**ZrTaNb2N4 (P-6m2): finding the strain along [0001] under uniaxial stress that gives the wanted mean nearest-neighbour distance**

Our target is a mean nearest-neighbour distance of 2.1977 Å for ZrTaNb2N4 (P-6m2), within 0.0020 Å. We vary the strain along [0001] under uniaxial stress and calculate each setting with r2SCAN in VASP. We restrict the search to -3, -1.5, 0, +1.5 and +3 %, since the setup allows runs at these settings only.

Our first run uses 0 % and returns 2.2088 Å. The result so far is too high. Since stretching a crystal usually moves its atoms apart, the search moves to −1.5 %, which gives 2.2010 Å. The change goes the right way but does not reach the target yet. A run further on, at −3 %, gives 2.1935 Å. The results for the neighbouring settings −3 % and −1.5 % straddle 2.1977 Å, and neither is close enough. The search settles on −1.5 %, the closer of the two, with 2.2010 Å. A linear fit between them reaches the target at about −2.2 %.

The table below lists all runs described above, in the order in which we made them.

| strain (%) | mean nearest-neighbour distance (Å) |
|---|---|
| 0 | 2.2088 |
| −1.5 | 2.2010 |
| −3 | 2.1935 |